# Which biaxial strain in the (001) plane gives Zr2SiSnO8 (I-4m2) the density we want

Goal: find the biaxial strain in the (001) plane at which the density of Zr2SiSnO8 (I-4m2) is 4.96 g/cm³, give or take 0.01 g/cm³. The calculations are done with PBE in VASP. Only a fixed set of settings is available for runs, namely -1, 0, +1 and +2 %.

Starting at 0 %, we get 5.10 g/cm³.

We know that stretching a crystal usually lowers its density. With the current value too high, that points toward +2 %, which comes out at 4.96 g/cm³.

With that, the result is inside the tolerance and no further runs are needed.